Tuning the static permittivity of MgZnO2 (R-3m) through the strain along [11-20] under uniaxial stress

Which strain along [11-20] under uniaxial stress brings the static permittivity of MgZnO2 (R-3m) to 19.56, give or take 0.10? The answer comes from PBEsol calculations in the unnamed plane-wave code. The data set covers -1.5, 0, +1.5 and +3 % and no intermediate settings.

Starting at 0 % gives a value of 17.05.

One run cannot show the direction, and this one came out too low. The next run, at +3 %, gives 19.59. With the target of 19.56 met within the tolerance, the search ends.